# Finding a crystal with a wanted electron affinity among films that contain nitrogen

Which of the 11 films that contain nitrogen reaches an electron affinity of 4.0 eV, within 0.1 eV? We answer this by calculating candidates one at a time with HSEsol in VASP 6.6.1. Before these calculations, the structures had already been relaxed with r2SCAN. The table below lists the band gap of each candidate, taken from earlier calculations.

| candidate | crystal structure | film | band gap (eV) |
|---|---|---|---|
| ScIn2N3(100) | Cmc2_1 | 16.0 Å | 2.16 |
| BN(10-10) | wurtzite | 8.8 Å | 5.13 |
| ScAl2InN4(11-20) | P3m1 | 5.0 Å | 1.98 |
| ZnSiN2(11-20) | P3m1 | 4.6 Å | 2.34 |
| Al3AsPN(11-20) | P3m1 | 5.5 Å | 1.37 |
| YSc2InN4(100) | I4/mmm | 4.6 Å | 2.14 |
| Sn3N4(0001) | P6_3/m | 8.6 Å | 0.95 |
| Hf2N2O(100) | C2/m | 17.7 Å | 2.99 |
| InN(11-20) | wurtzite | 7.1 Å | 1.24 |
| YWN3(001) | C2/c | 11.6 Å | 2.57 |
| AlBN2(11-20) | P3m1 | 7.1 Å | 3.70 |

We let earlier results guide the search. For films that contain nitrogen, those with a larger band gap have mostly shown a smaller electron affinity. The search begins with YWN3(001), with an electron affinity of 3.7 eV. This falls short of the target. A candidate with a smaller band gap is needed, and ZnSiN2(11-20), with a band gap of 2.34 eV, gives 4.0 eV. That matches the target of 4.0 eV within the tolerance, and the search ends after two runs.